# InP (zinc blende): matching a target volume per atom by adjusting the strain along [111] under uniaxial stress

This search asks which strain along [111] under uniaxial stress gives InP (zinc blende) a volume per atom of 25.919 Å³, within 0.030 Å³. The calculations are done with PBE+D3(BJ) in CP2K 2026.2. Runs can be done at -2, -1, 0, +1 and +2 %, but not at any setting in between or beyond.

A first calculation at 0 % yields 25.784 Å³. The value we have is too low, and we know that stretching a crystal usually gives it more volume. That points us to +2 %. This run gives 26.063 Å³. From a straight line through the two latest results, the target should be reached at about +1.0 %. Running at +1 %, the nearest option, gives 25.922 Å³. That is close enough to the target of 25.919 Å³, so the search ends after three runs.